This section reports on a search for the biaxial strain in the (110) plane at which ScN (rock salt) attains a mean nearest-neighbour distance of 2.2272 Å, with a tolerance of 0.0010 Å. All runs use HSE06 in the unnamed plane-wave code. Only the settings -0.75, 0, +0.75 and +1.5 % are open to calculation in the present work.

The initial run was made at 0 % and produced 2.2443 Å.

Because stretching a crystal usually moves its atoms apart, a value that is too high indicates which side of the range to pursue. The run at -0.75 % was chosen on that basis and yields 2.2275 Å.

This lies within the tolerance of the target, and the search is concluded after two runs.